To see where the density of InAgO2 (R-3m) comes to 6.81 g/cm³ within 0.02 g/cm³, I varied the biaxial strain in the (0001) plane and calculated each case with AM05 in SIESTA. Runs are possible only at 0, +1.2, +2.4 and +3.6 %.

At +3.6 %, the first result was 6.69 g/cm³.

The last result was too low, and since stretching a crystal usually lowers its density, +2.4 % was the sensible next setting. That run gave 6.81 g/cm³.

This meets the target of 6.81 g/cm³ within the tolerance, and I ended the search after two runs.